Finding the pressure that gives Sr2Hg2TeC (P-6) a chosen lattice parameter c

At what pressure is the lattice parameter c of Sr2Hg2TeC (P-6) equal to 8.749 Å, within 0.006 Å? PBE calculations in Quantum ESPRESSO give the answer. Calculations can be done at 0, 0.5, 1 and 1.5 GPa and at no other setting.

First run: 0 GPa, result 8.861 Å.

The current value is too high. It is known that pressure usually shortens the lattice parameters. This points to 1 GPa, and the run there gives 8.782 Å.

A straight line through the last two runs reaches the target at about 1.42 GPa. The nearest available setting is 1.5 GPa, which gives 8.747 Å.

That result is close enough to 8.749 Å. The search stops after three runs.

The runs, in the order in which they were carried out, are as follows.

\begin{tabular}{lr}
\hline
pressure (GPa) & c (Å) \\
\hline
0 & 8.861 \\
1 & 8.782 \\
1.5 & 8.747 \\
\hline
\end{tabular}